Which of 13 crystals of space group I-4m2 that contain phosphorus has a Young's modulus of 39 GPa, to within 5 GPa? To answer this, candidates are calculated one after another with MACE-MPA-0 in MACE 0.3.16.

The volume per atom of each candidate is known from earlier calculations and is listed below.

<table>
<tr><th>candidate</th><th>volume per atom (Å³)</th></tr>
<tr><td>Ga3AsP2</td><td>21.766</td></tr>
<tr><td>Al3AsP2</td><td>21.495</td></tr>
<tr><td>AlGa4As4P</td><td>23.024</td></tr>
<tr><td>ZnNiPCl</td><td>17.078</td></tr>
<tr><td>Ga5As4P</td><td>23.058</td></tr>
<tr><td>AlGa2AsP2</td><td>21.715</td></tr>
<tr><td>GaIn2Bi2P</td><td>32.673</td></tr>
<tr><td>Sc2AsPO8</td><td>11.520</td></tr>
<tr><td>In3AsP2</td><td>27.611</td></tr>
<tr><td>Ga2InAs2P</td><td>24.589</td></tr>
<tr><td>B8Sb4As3P</td><td>15.746</td></tr>
<tr><td>GaB2PN2</td><td>9.581</td></tr>
<tr><td>AlGa2P3</td><td>20.840</td></tr>
</table>

In earlier results for crystals of space group I-4m2 that contain phosphorus, the crystals with a larger volume per atom mostly have a lower Young's modulus. The search makes use of this.

Sc2AsPO8 is calculated first. Its Young's modulus is 168 GPa. The value is above the target. A larger volume per atom is therefore sought, and In3AsP2 (27.611 Å³) is calculated next, giving 69 GPa. A linear estimate from the last two results places the target near a volume per atom of 32.487 Å³. The nearest remaining candidate is GaIn2Bi2P, with 32.673 Å³, which yields 40 GPa. This crystal therefore meets the target of 39 GPa, and the search concludes after three runs.